In this example we search 10 crystals that contain carbon for one with a mean nearest-neighbour distance of 2.1512 Å, within 0.0100 Å. Each candidate's mean nearest-neighbour distance is calculated in turn with r2SCAN in VASP. The following table gives the mean atomic mass of each candidate. These values are already known.

| candidate | mean atomic mass (u) |
|---|---|
| ZrTiW2C4 (C2/m) | 69.35 |
| Ta2CS (P6_3/mmc) | 101.49 |
| Si2Ge5C3 (Cm) | 45.54 |
| W2GeC (R-3m) | 113.08 |
| TaSi5Ge3C3 (Cm) | 47.94 |
| TaSiC2 (Pmm2) | 58.26 |
| Hf2VCN2 (P3m1) | 74.66 |
| In4C3 (R-3m) | 70.76 |
| HfSi2C3 (P6_3mc) | 45.12 |
| NbWCN (P3m1) | 75.69 |

For crystals that contain carbon, earlier results suggest that the mean nearest-neighbour distance is mostly larger where the mean atomic mass is higher. This is our guide in choosing the next candidate.

Our first calculation is for Hf2VCN2, and it gives 2.1683 Å. Too high. Following the rule of thumb, we move to a lower mean atomic mass and try In4C3 (70.76 u), which gives 2.2352 Å. With In4C3, we have moved away from the target despite the rule of thumb. The mean atomic mass alone does not decide the result, and we carry on searching. We are above the target, so we go to TaSiC2, whose mean atomic mass is lower at 58.26 u. This gives 1.8222 Å. The last two results define a straight line that reaches the target at a mean atomic mass of about 68.22 u. ZrTiW2C4, with 69.35 u, is the closest of the remaining crystals, and it gives 2.1569 Å. This is within the tolerance, so this crystal is the one we were looking for.